This entry searches 8 crystals of space group Cmmm that contain gold for one with a maximum atomic spin moment of 4.02 μB, within 0.10 μB. Candidates are calculated one by one with PBEsol in VASP.

The mean nearest-neighbour distance of each candidate is known from earlier calculations. The table lists them.

| candidate | mean nearest-neighbour distance (Å) |
|---|---|
| EuAg3Au2 | 2.841 |
| Fe9AuSn2 | 2.618 |
| Mn3Zn2Au | 2.651 |
| MnAu3 | 2.824 |
| MnAu5 | 2.822 |
| EuAg4Au | 2.839 |
| Mn3AuPd2 | 2.692 |
| Mn3Zn4Au | 2.614 |

Earlier results for crystals of space group Cmmm that contain gold show that a larger mean nearest-neighbour distance mostly goes with a larger maximum atomic spin moment. This guides the choice. The first candidate is Mn3Zn4Au. Its maximum atomic spin moment is 2.99 μB. That is too low. So the next candidate has a larger mean nearest-neighbour distance: Mn3AuPd2, with 2.692 Å. It gives 3.79 μB. Too low. Next is a crystal with a larger mean nearest-neighbour distance, MnAu5 at 2.822 Å. Result: 3.99 μB. That matches 4.02 μB. Search done after three runs.